Among 10 crystals of three elements, we seek a longitudinal speed of sound of 2.8 km/s, allowing a deviation of 0.2 km/s. Calculations with SevenNet-l3i5 in SevenNet proceed one candidate at a time.

The table below lists the volume per atom for every candidate, taken from earlier calculations.

| candidate | volume per atom (Å³) |
|---|---|
| Ti3VN4 (Pm-3m) | 9.5 |
| Al4NiRu (R-3m) | 16.0 |
| Na3AsSe3 (R3c) | 26.5 |
| SnSiO4 (C222_1) | 17.5 |
| Gd2PSe (R-3m) | 24.5 |
| GaInS2 (P4/mmm) | 20.8 |
| CdAu3P6 (C2) | 20.2 |
| ZrMoN2 (P-3m1) | 11.4 |
| TiV3N4 (Pm-3m) | 9.0 |
| Ni3Pd3Sn2 (Pmm2) | 15.0 |

The choice of the next candidate follows a trend seen in earlier results for crystals of three elements: a larger volume per atom mostly comes with a lower longitudinal speed of sound. A first calculation, for ZrMoN2, returns 7.6 km/s. Too high a value calls for a larger volume per atom. With 24.5 Å³, Gd2PSe fits, and its calculation yields 4.1 km/s. Since the result exceeds the target, the next candidate has a larger volume per atom. We take Na3AsSe3 (26.5 Å³) and find 2.7 km/s. The crystal therefore satisfies the condition, and the search stops here.